I looked for the biaxial strain in the (0001) plane at which AlGa2N3 (P3m1) has a mean nearest-neighbour distance of 1.9468 Å, allowing 0.0010 Å either way, and used PBE in Quantum ESPRESSO 7.5 for every run. The available settings are 0, +1, +2 and +3 %. No runs are possible between or beyond these values.

The search began at 0 %, with a result of 1.9348 Å.

At this point the result was too low. It is known that stretching a crystal usually moves its atoms apart, and that told me which side to search on. The next setting was +2 %, with a result of 1.9494 Å.

The target is enclosed by the results at 0 % and +2 %, so the next run was at +1 %. That gave 1.9438 Å.

This search ended without a match. +1 % and +2 % are next to each other among the available settings, and their results enclose 1.9468 Å, yet both fall outside the tolerance. I record +2 % as the closest, with 1.9494 Å. Interpolating linearly between them puts the target at about +1.5 %.